# Strain along [100] under uniaxial stress required for a given transverse strain of Ba3ZrTi2O9 (Cmmm)

Target: a transverse strain of -0.32 % for Ba3ZrTi2O9 (Cmmm), within 0.07 %. Variable: strain along [100] under uniaxial stress. Method: PBE in VASP. Runs are possible only at the following settings: -3, -1.5, +1.5 and +3 %.

Run 1 is made at -3 %. Result: 0.75 %. The current value is too high. Since a crystal that is stretched in one direction usually shrinks across it, the next run moves to +1.5 %, which gives -0.34 %. This meets the target of -0.32 % within the tolerance, and the search is complete after two runs. Interpolation between the runs places an exact value of -0.32 % at about +1.42 %.